Our task is to find a crystal. It should have an elastic constant C44 of 39.09 GPa, within 1.00 GPa. The candidates are 10 crystals of space group P6/mmm that contain silicon, and we calculate them one by one with PET-OMAD-S in UPET 0.3.1. For each candidate, the formation energy has been calculated before. These values are collected below.

<table>
<tr><th>candidate</th><th>formation energy (eV/atom)</th></tr>
<tr><td>LaZn3Si2</td><td>-0.209</td></tr>
<tr><td>BaLaAl2Si2</td><td>-0.373</td></tr>
<tr><td>LaAg3Si2</td><td>-0.202</td></tr>
<tr><td>BaSi2</td><td>-0.392</td></tr>
<tr><td>YSi2</td><td>-0.621</td></tr>
<tr><td>LaMg3Si2</td><td>-0.183</td></tr>
<tr><td>BaLaSi4</td><td>-0.509</td></tr>
<tr><td>LaIn3Si2</td><td>0.022</td></tr>
<tr><td>CaSi2</td><td>-0.399</td></tr>
<tr><td>SrSi2</td><td>-0.405</td></tr>
</table>

For crystals of space group P6/mmm that contain silicon, a higher formation energy mostly goes with a lower elastic constant C44. Earlier results show this. It helps us pick the next candidate. The first candidate is LaZn3Si2. Its elastic constant C44 comes out as 21.89 GPa. This result is too low. So we pick a crystal with a lower formation energy. We choose SrSi2, whose formation energy is -0.405 eV/atom. It gives 39.76 GPa. So this crystal matches the target of 39.09 GPa. We can stop the search now.